# Search of films with (11-20) faces for a specified value of ionisation energy

Among 10 films with (11-20) faces, which one has an ionisation energy of 4.917 eV, to within 0.060 eV? Candidates are calculated one after the other with PBE in VASP.

Values of the band gap from earlier calculations are available for each candidate and are shown in the table below.

```
candidate,crystal structure,film,band gap (eV)
Al3In2Sb4As(11-20),R3m,4.4 Å,1.38
AlGaPN(11-20),R3m,8.7 Å,0.27
AlP(11-20),wurtzite,15.5 Å,1.90
InAlSb2(11-20),P3m1,9.1 Å,1.03
CaCuP(11-20),P6_3/mmc,6.1 Å,0.50
Al4Ga6Sb5P5(11-20),–,"9 Å, P at the surface",0.49
CsKO(11-20),–,"8 Å, K at the surface",0.45
ScAlGaN3(11-20),P3m1,7.6 Å,0.86
ZnCdSe2(11-20),R3m,16.8 Å,1.16
InBSbP(11-20),P3m1,5.9 Å,0.26
```

Previous calculations on films with (11-20) faces show a tendency for the ionisation energy to be higher when the band gap is larger. This tendency informs the choice of the next candidate.

The search begins with CsKO(11-20). Its ionisation energy is calculated to be 1.869 eV. Being below the target, this result points to a crystal with a larger band gap. AlP(11-20), whose band gap is 1.90 eV, gives 5.692 eV. Since the result exceeds the target, the next candidate should have a smaller band gap. ZnCdSe2(11-20), at 1.16 eV, is selected and yields 5.646 eV. This is too high, so a crystal with a smaller band gap is chosen next: ScAlGaN3(11-20), with a band gap of 0.86 eV. It gives 4.116 eV. On a linear estimate from the last two results, the target corresponds to a band gap of about 1.02 eV. The candidate nearest to this is InAlSb2(11-20), at 1.03 eV, and the calculation gives 4.884 eV. The value agrees with the target of 4.917 eV within the tolerance, so this crystal is the one being looked for.